## Maximum zone-centre phonon frequency without LO shift among crystals of three elements

To find which of 15 crystals of three elements came to a maximum zone-centre phonon frequency without LO shift of 374 cm⁻¹, within 20 cm⁻¹, candidates were calculated singly in Quantum ESPRESSO with PBEsol.

Below, the already known mean atomic mass is listed for every candidate.

```
candidate          mean atomic mass (u)
RbNbO3 (P4mm)                      45.3
Pb3PN (Pm-3m)                     133.3
LiAuS (P6_3/mmc)                   78.7
SrCa2Sb2 (P-3m1)                   82.3
NaLiO (P4/nmm)                     15.3
CoRuSi2 (P4/mmm)                   54.0
ScInO3 (R3c)                       41.6
ScAlO3 (R-3)                       24.0
PbTiO3 (Amm2)                      60.6
Nb2AsC (P6_3/mmc)                  68.2
SrAg2S2 (P-3m1)                    73.5
BaZn2Si2 (I4/mmm)                  64.9
SrFe2As2 (I4/mmm)                  69.8
Li2PdO2 (Immm)                     30.5
Cs2TiF6 (P-3m1)                    47.5
```

The search was guided by a trend seen earlier for crystals of three elements: where the mean atomic mass was higher, the maximum zone-centre phonon frequency without LO shift was mostly lower. First, Cs2TiF6 was taken, giving a maximum zone-centre phonon frequency without LO shift of 577 cm⁻¹. A candidate with a higher mean atomic mass was needed because the result was too high. SrAg2S2, with 73.5 u, gave 260 cm⁻¹. Taking a linear estimate through the two latest results, the target corresponded to a mean atomic mass of about 64.1 u. BaZn2Si2 came nearest with 64.9 u and gave 383 cm⁻¹. The crystal therefore met the requirement, and the search stopped here.